## Finding the biaxial strain in the (0001) plane that gives GeO2 (P3_121) the wanted band gap

We want the biaxial strain in the (0001) plane that brings the band gap of GeO2 (P3_121) to 5.483 eV, allowing 0.009 eV either way. Calculations with HSE06 in the unnamed plane-wave code settle this. The workflow supports runs at -3, -1.5, 0, +1.5 and +3 % and at no other settings.

The first run, at -1.5 %, gives 5.515 eV. That is too high, and one run does not tell us which way to go, so we try a second run at -3 %. It gives 5.524 eV. From a straight line through the two latest points, the target should lie near +3.8 %. At +3 %, the nearest available setting, we get 5.352 eV. The target lies between the results at -1.5 % and +3 %, so we try +1.5 %, which lies between them. It gives 5.419 eV. A linear estimate based on the last two runs gives about +0.1 %. The closest available choice is 0 %, which yields 5.479 eV. That is inside the tolerance for a target of 5.483 eV, so we stop after five runs.